### Identification of a crystal with a target formation energy among crystals that contain niobium

For a set of 13 crystals that contain niobium, a candidate with a formation energy of -2.4544 eV/atom, within 0.1000 eV/atom, was sought. The calculations were performed with SIESTA 5.4.2 and PW91, one candidate at a time. The following table gives the known mean atomic mass for each candidate.

```
candidate  structure  mean atomic mass (u)
NbPF            Cmmm                 47.63
NbWO5           I4mm                 50.96
NbPO5         P4/nmm                 29.12
Ta2NbWS8        P2/m                 74.59
Ta2NbWO8        P2/m                 63.89
NbNi6Mo         Pmm2                 67.63
NbNi3           Pmmn                 67.25
Hf2TaNbV8        R3m                 86.53
HfNbN           P3m1                 95.13
Ta2NbWSe8       P2/m                105.87
HfNb2N3       I4/mmm                 67.72
Y2TaNbO8          C2                 48.30
NaScNb2O6     P4/mmm                 34.98
```

The choice of the next candidate was based on earlier results for crystals that contain niobium, according to which a higher mean atomic mass is mostly accompanied by a higher formation energy.

The calculation for Ta2NbWSe8, chosen as the first candidate, yielded -0.4936 eV/atom.

As the value was too high, NbNi3 was taken next because of its lower mean atomic mass of 67.25 u. A value of -0.3254 eV/atom was obtained.

With NbNi3, the result departed from the target despite the rule of thumb, so the mean atomic mass is evidently not decisive on its own. The search was then continued. Since the value exceeded the target, NbPO5, with a lower mean atomic mass of 29.12 u, was calculated next, yielding -2.5224 eV/atom.

With this value, the crystal sought was found, and no further candidates were examined.